We seek the biaxial strain in the (001) plane at which CsSnBrCl2 (P4/mmm) has a density of 3.51 g/cm³, to within 0.01 g/cm³, and determine it with r2SCAN calculations in GPAW. We are restricted to the settings 0, +1, +2 and +3 %, since these are the only ones for which calculations can be run.

We begin at 0 % and obtain 3.69 g/cm³. It helps here to recall that stretching a crystal usually lowers its density. The value obtained so far is too high, so the next run uses +1 %, on the side this indicates, and yields 3.62 g/cm³.

Drawing a straight line through the last two results, we expect the target at about +2.6 %. The closest setting we can use is +3 %. It gives 3.51 g/cm³. With 3.51 g/cm³ at +3 % the target is met, and the search ends after three runs.